The aim was to find which of 11 crystals of space group Cc has a maximum zone-centre phonon frequency without LO shift of 315.55 cm⁻¹, within 30.00 cm⁻¹. Candidates were calculated one after another using PET-OMat-S in UPET.

The following table reports, for each candidate, the volume per atom obtained in earlier calculations.

\begin{tabular}{lr}
\hline
candidate & volume per atom (Å³) \\
\hline
Hf3MoN2 & 14.43 \\
Li2VO3 & 8.81 \\
BaPI & 37.21 \\
NbSnBi & 23.92 \\
WSnO5 & 12.64 \\
InAuSn3 & 26.15 \\
Al2S3 & 22.50 \\
ZnSiAsP & 20.70 \\
MgMnZnN3 & 11.76 \\
AlAgSeS & 23.35 \\
NbVO5 & 11.83 \\
\hline
\end{tabular}

Among crystals of space group Cc, a larger volume per atom mostly goes with a lower maximum zone-centre phonon frequency without LO shift, according to earlier results. We use this to guide the search. The first calculation, for Li2VO3, gave 693.02 cm⁻¹. Since the value was above the target, we chose a crystal with a larger volume per atom. The choice was ZnSiAsP, at 20.70 Å³, which gave 460.95 cm⁻¹. A linear estimate from the last two results places the target near a volume per atom of 28.15 Å³. The closest remaining candidate is InAuSn3 (26.15 Å³), which gave 130.42 cm⁻¹. A linear estimate based on the last two results points to a volume per atom of about 23.10 Å³. The next candidate was therefore AlAgSeS, at 23.35 Å³, which gave 411.39 cm⁻¹. Drawing a straight line through the last two results gives a volume per atom of about 24.31 Å³ for the target. We chose NbSnBi, at 23.92 Å³, and obtained 203.84 cm⁻¹. The search ended without a match. Given the results so far and the rule that guided the search, the wanted crystal should have a volume per atom between 23.35 Å³ and 23.92 Å³. None of the untried candidates falls within this interval. The closest result was that of AlAgSeS, at 411.39 cm⁻¹.